Matching a target surface energy within films that contain europium

Among 8 films that contain europium, the aim is to find one whose surface energy is 0.5 J/m², within 0.1 J/m². Each candidate is calculated in turn with PBEsol using the unnamed code.

For each candidate, the mean nearest-neighbour distance is already known from earlier calculations:

```
candidate         crystal structure    film  mean nearest-neighbour distance (Å)
EuO(110)                  rock salt   5.3 Å                                 2.41
EuB6(110)                     Pm-3m   5.8 Å                                 1.84
EuIn2Bi2(10-10)               P-3m1  13.9 Å                                 3.07
EuFe2As2(101)                I4/mmm   7.4 Å                                 2.41
EuZn2P2(11-20)                P-3m1   4.0 Å                                 2.45
EuCd2As2(0001)                P-3m1   7.1 Å                                 2.71
EuMnCoAs2(100)                I-4m2   7.9 Å                                 2.42
EuAl2GaAs(11-20)               P3m1   6.3 Å                                 2.64
```

In earlier results for films that contain europium, mean nearest-neighbour distance and surface energy have mostly moved in opposite directions, a larger mean nearest-neighbour distance going with a lower surface energy. This helps decide which candidate to try.

Starting with EuAl2GaAs(11-20), the surface energy comes out at 0.9 J/m².

That is too high, so a crystal with a larger mean nearest-neighbour distance comes next: EuCd2As2(0001), whose mean nearest-neighbour distance is 2.71 Å. It gives 0.5 J/m².

That matches the target of 0.5 J/m², and the search stops with this crystal.